The question is which of 9 crystals of space group Cmmm has a density of states near the Fermi level of 0.35 states/eV per atom, within 0.03 states/eV per atom. The density of states near the Fermi level was calculated for one candidate at a time, with PBE in Quantum ESPRESSO. The crystal structures had been relaxed with PBEsol before these calculations. Each candidate's mean atomic mass, which was available beforehand, is given below.

| candidate | mean atomic mass (u) |
|---|---|
| HfTa3 | 180.3 |
| TaPF | 77.0 |
| NbCrS4 | 45.5 |
| WMo | 139.9 |
| CoAg | 83.4 |
| TaW | 182.4 |
| YZnNi4 | 64.8 |
| VCrO4 | 27.8 |
| TaWO4 | 71.5 |

Among crystals of space group Cmmm, a higher mean atomic mass has generally gone together with a higher density of states near the Fermi level in earlier results. The selection here is guided accordingly.

For the first candidate, TaPF, the density of states near the Fermi level comes out as 0.41 states/eV per atom.

The value is too high. Moving to a lower mean atomic mass, the next candidate was YZnNi4, with 64.8 u, and it gave 0.66 states/eV per atom.

For YZnNi4, the outcome departed from the target instead of approaching it, indicating that the mean atomic mass is only a rough guide. Since the result is above the target, I chose a crystal with a lower mean atomic mass, namely VCrO4 (27.8 u), which gave 0.34 states/eV per atom.

The result agrees with 0.35 states/eV per atom, which identifies this crystal as the one sought.